**Setting the strain normal to the plane of VInB2O6 (R-3) through the biaxial strain in the (0001) plane**

Goal: the biaxial strain in the (0001) plane at which VInB2O6 (R-3) has a strain normal to the plane of -2.6 %, within 0.3 %. Calculations with SevenNet-0 in SevenNet 0.13.0. The settings are limited to -2.4, -1.2, +1.2 and +2.4 %.

Beginning at -2.4 %: 3.0 %. Because a crystal that is stretched in a plane usually gets thinner across it and the current value is too high, +1.2 % is tried next. It gives -1.4 %. A straight line through the last two runs reaches the target near +2.2 %. The nearest available setting is +2.4 %, which gives -2.7 %. This is within tolerance, and the search ends after three runs.